For MgGeN2 (R3m), the biaxial strain in the (0001) plane is sought at which the band gap comes to 2.220 eV, with a tolerance of 0.020 eV. Each run is a PBE0@PBE calculation in GPAW. Before these calculations, all structures were relaxed with PBEsol. Calculations are available only at -1.5, -0.75, 0 and +0.75 %.

At 0 %, the starting point, the value is 2.115 eV.

Since the result is too low and its dependence on the setting is not yet known, a second run follows at +0.75 %. It yields 1.999 eV.

A straight line through the last two runs reaches the target at about -0.68 %. The nearest available setting is -0.75 %, which gives 2.216 eV.

This satisfies the tolerance around the target 2.220 eV, and the search concludes after three runs.